One candidate at a time, HSE06 calculations in VASP are used to find which of 10 crystals that contain nitrogen reaches a band gap of 5.8 eV, to within 0.2 eV. Prior to these calculations, all structures had been relaxed with rVV10.

Already available for all candidates is the mean atomic mass:

```
candidate    structure  mean atomic mass (u)
AlB3N4            Amm2                 14.43
B2AsN            P-6m2                 27.64
AlB2AsN2            Cm                 25.26
InBN2            P-6m2                 38.41
AlB2SbN2            Cm                 33.06
GaN               Fmm2                 41.87
BN               P-6m2                 12.41
AlBN2            P-6m2                 16.45
Fe2As2Br3N3         P1                 54.33
AlN               Fmm2                 20.49
```

Among crystals that contain nitrogen, earlier results indicate that a higher mean atomic mass mostly goes with a smaller band gap. The choice of candidates was guided by this. The first candidate is AlB3N4. Its band gap comes out as 3.9 eV. Too low. Next is BN, whose mean atomic mass is lower (12.41 u). Result: 5.7 eV. This crystal is the one sought, and the search ends here.